Mean nearest-neighbour distance of crystals of three elements: locating a target value

Among 16 crystals of three elements, we look for one with a mean nearest-neighbour distance of 1.887 Å, to within 0.030 Å. Candidates are calculated one after another with LDA in GPAW. Known in advance for every candidate: the mean atomic mass.

\begin{tabular}{lrr}
\hline
candidate & structure & mean atomic mass (u) \\
\hline
YTaO4 & I-4m2 & 56 \\
LiPd2Ge & Heusler & 73 \\
Si3GeC4 & Pmm2 & 26 \\
Y3NbO7 & Cmcm & 43 \\
SiPbC2 & P-4m2 & 65 \\
Ta2ZnMo & Heusler & 131 \\
ScGaCu2 & Heusler & 60 \\
LiGaS2 & I-42d & 35 \\
ZnGeO3 & R-3 & 37 \\
Al2CuRh & P4/mmm & 55 \\
Zr3TiO8 & I-42m & 37 \\
Si2GeSn & Pmma & 62 \\
VRuGe & P-6m2 & 75 \\
Nb2AsP & Imm2 & 73 \\
Al2CuIr & P4/mmm & 77 \\
Zn2SeS & Pmc2\_1 & 60 \\
\hline
\end{tabular}

In earlier results for crystals of three elements, the mean atomic mass and the mean nearest-neighbour distance mostly rise together: a higher mean atomic mass, a larger mean nearest-neighbour distance. This trend guides the search among the candidates.

Y3NbO7 is calculated first and gives 2.054 Å. To lower the result, Si3GeC4 is taken next, with a lower mean atomic mass of 26 u. It gives 1.859 Å. The tolerance is met, and the search ends with this crystal.